To find the strain along a shortest lattice vector under uniaxial stress at which BiIO (single layer) has a band gap of 1.557 eV, within 0.010 eV, a series of PBE calculations was run in FLEUR. The calculations start from structures that had previously been relaxed with LDA. Only the settings 0, +1, +2 and +3 % were available for the runs.

We start at 0 %, where the calculation yields 1.714 eV.

The opening run sat at one end of the available settings, and the value it produced was too high. The remaining candidates all lie on one side, so +1 % comes next. Its result is 1.636 eV.

A straight line through the last two runs reaches the target at about +2.0 %. The nearest available setting is +2 %, which gives 1.558 eV.

This is within the tolerance of the target, so the search ends here.